What biaxial strain in the (0001) plane brings the mean nearest-neighbour distance of Co2Cu2Ag (R-3m) to 2.5237 Å, within 0.0008 Å? This was settled by calculations with PBE, using VASP. No runs can be made at settings other than -1.2, 0, +1.2 and +2.4 %.

A value of 2.5129 Å was obtained from the first run, at -1.2 %. So far the value is too low. The next setting, +1.2 %, was picked on the side indicated by the fact that stretching a crystal usually moves its atoms apart, and it gave 2.5238 Å. This agrees with the target of 2.5237 Å within the tolerance. In total, two runs were made. Exactly 2.5237 Å would be obtained at about +1.18 %, as estimated by interpolation between the runs.